## Finding the share of Bi replaced by As that gives AlInBi2 (P-4m2) its desired lattice parameter c

The aim here is to find the share of Bi replaced by As at which AlInBi2 (P-4m2) attains a lattice parameter c of 5.974 Å, to within 0.030 Å. The answer comes from calculations with PBE, run in SIESTA 5.4.2. Within this study, a crystal can be computed at 0, 12.5, 62.5, 87.5 and 100 % only.

The first run, at 87.5 %, gives 6.086 Å. Too high, then, though one run cannot tell which way to adjust. A second run at 62.5 % produces 6.272 Å. That moved away from the target. The search therefore turns to the opposite side, at 100 %, which yields 5.994 Å. That is close enough to the target of 5.974 Å, so the search stops after three runs.